This entry records a search for the thickness of a film with (11-20) faces at which TiBeB (P-6m2) has a mean nearest-neighbour distance of 2.0115 Å, to within 0.0010 Å. All runs use PBE in Quantum ESPRESSO. Calculations could be carried out only at the following settings: 4.9, 6.6, 8.2 and 9.8 Å.

The initial run at 4.9 Å returned 1.9923 Å. Since the first run already sat at the end of the range and fell short of the target, the only settings left to test are on the opposite side. Setting 8.2 Å was taken next and gave 2.0121 Å. The target is thus met within the tolerance, and the search concludes.